**Finding the thickness of a film with (0001) faces at which In2O3 (R-3c) reaches a target mean nearest-neighbour distance**

This section seeks the thickness of a film with (0001) faces that brings the mean nearest-neighbour distance of In2O3 (R-3c) to 2.064 Å, within 0.003 Å. The calculations are done with LDA in SIESTA. Within this work, runs are possible at 4.9, 7.3, 9.7 and 12.1 Å and at no other settings.

With 9.7 Å as the first setting, the result is 2.079 Å.

The value is too high. Which way to move is not yet known from one run, so 12.1 Å is tried next and gives 2.084 Å.

The direction of the last step was wrong, and 7.3 Å, on the opposite side, is tried next. The result is 2.063 Å.

This meets the target: at 7.3 Å, the result is 2.063 Å, reached after three runs.

The complete set of runs, arranged in the order in which they were made, is given in the table that follows.

```
thickness (Å)  mean nearest-neighbour distance (Å)
9.7                                          2.079
12.1                                         2.084
7.3                                          2.063
```